# Finding the thickness of a film with (110) faces that gives InSb (zinc blende) a desired ionisation energy

Here the question is at which thickness of a film with (110) faces the ionisation energy of InSb (zinc blende) comes to 5.103 eV (within 0.020 eV). Calculations with HSE03 in VASP provide the answer. The geometries used throughout were relaxed beforehand with PBE, a different method from the one used for the properties. Runs are available at 4.7, 9.4, 14.1 and 18.8 Å and at no other settings.

Our first calculation was done at 9.4 Å. It yields 4.847 eV.

The value lies below the target. With only one point we cannot tell the direction, so we tried 4.7 Å next and obtained 5.106 eV.

This is close enough to 5.103 eV to satisfy the tolerance, and the search stops at this point.